I wanted to know at which biaxial strain in the (0001) plane the volume per atom of GeSb2Te4 (R-3m) would come to 30.335 Å³, within 0.020 Å³. This was worked out with MACE-MPA-0 calculations in MACE 0.3.16. Runs were possible only at the settings -1, -0.5, 0, +0.5 and +1 %, so the calculations were limited to these values.

I started at 0 %, which gave 30.430 Å³.

At this point the value was too high. From physics, stretching a crystal usually gives it more volume. Following this, -0.5 % was run next and gave 30.328 Å³.

The result was within the tolerance, and the search ended here after two runs.

By interpolating between the runs, I estimated that exactly 30.335 Å³ would be reached at about -0.466 %.